## Finding the share of Se replaced by Te that gives Ta2W2Se5S3 (P3m1) a target density of states near the Fermi level

Calculations with rVV10 in VASP 6.6.1 are used to find out at which share of Se replaced by Te the density of states near the Fermi level of Ta2W2Se5S3 (P3m1) equals 0.408 states/eV per atom, to within 0.010 states/eV per atom. The set of settings for which runs can be carried out is fixed to 0, 20, 60, 80 and 100 %.

The starting point is 100 %, and the result there is 0.525 states/eV per atom. The first run used the setting at one end of the available range, and its result was too high. Only settings on one side of it remain, so the next run uses 80 %, which gives 0.501 states/eV per atom. The last two results define a straight line that reaches the target at about 3 %. Since the closest setting available is 0 %, the next run uses it and gives 0.372 states/eV per atom. A linear estimate from the last two results places the target near 22 %. The next run is therefore at 20 %, the closest setting available, and it gives 0.427 states/eV per atom. Since 0 % and 20 % are neighbours among the available settings and their results bracket 0.408 states/eV per atom without either being within the tolerance, no setting satisfies the search. The best available is 20 %, at 0.427 states/eV per atom. Linear interpolation gives about 13 % for the target.